## Finding the share of Cd replaced by Mg that sets the lattice parameter a of Cd (hcp)

At what share of Cd replaced by Mg does the lattice parameter a of Cd (hcp) reach 2.95 Å, to within 0.01 Å? We answer this with calculations using PET-MAD-S 1.6 in UPET. Runs are available at 0, 50, 83.3 and 100 % only, so the answer must be sought among these settings.

Starting at 100 %, the result is 3.19 Å. The opening run, at an extreme setting, gave too high a value. That leaves settings on a single side. Next is 50 %, with a result of 3.11 Å. The direction was correct but the distance too small, so 0 % comes next, giving 2.95 Å. We are within the tolerance, so the search is complete.